Step by step: reaching a chosen volume per atom in Ba2Sr2RuMoO8 (Amm2) by changing the biaxial strain in the (001) plane

Using SevenNet-l3i5 in SevenNet 0.13.0, we calculate the volume per atom of Ba2Sr2RuMoO8 (Amm2) at several settings of the biaxial strain in the (001) plane, looking for the one that gives 15.543 Å³ within 0.040 Å³. Runs are available at -2, -1, 0, +1 and +2 % and at no other settings.

The first run, at 0 %, gives 15.373 Å³. The value so far is too low. We know that stretching a crystal usually gives it more volume, so the next setting to try is +1 %. It gives 15.562 Å³. We are now close enough to the target of 15.543 Å³, and the search is complete after two runs.